**Finding the strain along [001] under uniaxial stress that gives Sr2ZrSnO6 (I4/m) a target mean nearest-neighbour distance**

Target: a mean nearest-neighbour distance of 2.1668 Å ± 0.0010 Å for Sr2ZrSnO6 (I4/m). The setting varied is strain along [001] under uniaxial stress, and each run is a rigid-ion Morse calculation in LAMMPS 22 Jul 2025. The available settings are limited to -1.6, -0.8, 0, +0.8 and +1.6 %.

At 0 %, the starting point, the result is 2.1760 Å. It is known that stretching a crystal usually moves its atoms apart. As the value at this point was too high, -1.6 % was chosen next and returned 2.1631 Å. On a straight-line estimate the target falls at about -1.14 %, so the next run is at the nearest setting, -0.8 %. It gives 2.1696 Å. The search closes with no setting found. -0.8 % gives the closest result, 2.1696 Å, and is one of the two neighbouring settings -1.6 % and -0.8 % whose results bracket 2.1668 Å. Joining those results with a straight line gives about -1.14 % for the target.